Setting the strain along [001] under uniaxial stress to reach a chosen uniaxial stress in Zr6Al16Co7 (Fm-3m)

The aim is to find the strain along [001] under uniaxial stress that gives Zr6Al16Co7 (Fm-3m) a uniaxial stress of -1.48 GPa, to within 0.10 GPa. We run calculations with PET-MAD-S 1.6 in UPET to find it. The runs are limited to -1, -0.5, +0.5 and +1 %.

We begin with a run at +1 %. It gives 0.94 GPa.

It is known that more stretching needs more tensile stress. The current value is too high, so the next setting was +0.5 %. This run gave 0.76 GPa.

We moved in the right direction but did not reach the target. So we continue to -0.5 %. The result is -0.74 GPa.

Fitting a straight line to the last two runs, we expect the target at about -0.99 %. We run at -1 %, as close as we can get. The result is -1.46 GPa.

This result is within the tolerance. The search took four runs in total.